Worked problem: a target minimum direct gap among crystals with the cubic perovskite structure

Question: which of the 10 crystals with the cubic perovskite structure reaches a minimum direct gap of 2.3 eV, within 0.1 eV? It is answered by calculating one candidate at a time with vdW-DF-cx in SIESTA 5.4.2.

The mean nearest-neighbour distance of each candidate is known from earlier calculations:

| candidate | mean nearest-neighbour distance (Å) |
|---|---|
| LaGaO3 | 2.1070 |
| CsPbBr3 | 3.2051 |
| KMgCl3 | 2.7088 |
| KBaH3 | 2.5314 |
| CsSnI3 | 3.3670 |
| KCdCl3 | 2.7878 |
| BaZrO3 | 2.2731 |
| KPbCl3 | 3.0183 |
| SrZrO3 | 2.2402 |
| SrHfO3 | 2.2296 |

Among crystals with the cubic perovskite structure, a larger mean nearest-neighbour distance has mostly gone with a smaller minimum direct gap in earlier results, so the search uses this as a guide.

For CsSnI3, the first candidate, the calculation gives 0.3 eV. That is too low, so a crystal with a smaller mean nearest-neighbour distance comes next: KMgCl3, with a mean nearest-neighbour distance of 2.7088 Å. It gives 4.8 eV. A straight line through the last two results puts the target at a mean nearest-neighbour distance of about 3.0745 Å. Of the crystals left, KPbCl3 comes nearest (3.0183 Å) and gives 1.9 eV. The result lies below the target, so KCdCl3, whose mean nearest-neighbour distance is smaller at 2.7878 Å, is tried. It gives 2.6 eV. Answer: none of the remaining candidates. To reach the target of 2.3 eV, the wanted crystal would need a mean nearest-neighbour distance from 2.7878 Å to 3.0183 Å, judging by the results so far and the rule used in the search. No untried candidate lies in that range. The nearest result came from KCdCl3, at 2.6 eV.